## Search over biaxial strain in the (0001) plane for a target volume per atom in MoTeSe (P-6m2)

This section describes a search for the biaxial strain in the (0001) plane that brings the volume per atom of MoTeSe (P-6m2) to 22.6 Å³, within a tolerance of 0.1 Å³. All runs used rev-vdW-DF2 in Quantum ESPRESSO. Runs could be performed only at -2, -1, 0, +1 and +2 %.

The search begins at 0 %, with a result of 23.0 Å³. At this point the value is too high. It is known that stretching a crystal usually gives it more volume. Following this, we chose -2 %, which gives 22.3 Å³. The linear estimate based on the last two runs is about -1.1 %. At -1 %, the nearest setting available, the result is 22.6 Å³. That result lies within the tolerance, so the search stops after three runs.